### What biaxial strain in the (001) plane gives BaSr3O4 (Pm-3m) the strain normal to the plane we want?

At which biaxial strain in the (001) plane does the strain normal to the plane of BaSr3O4 (Pm-3m) reach 0.58 %, give or take 0.10 %? Calculations with LDA+SOC in the unnamed code can answer that. The possible settings are -2, -1, +1 and +2 %. Runs at other values are not an option.

The first run, at +1 %, gives -0.55 %.

With the current value too low, we can use a simple physical fact. A crystal that is stretched in a plane usually gets thinner across it. Following this, the search moves to -1 % and obtains 0.58 %. That is within the tolerance, so the search ends here after two runs.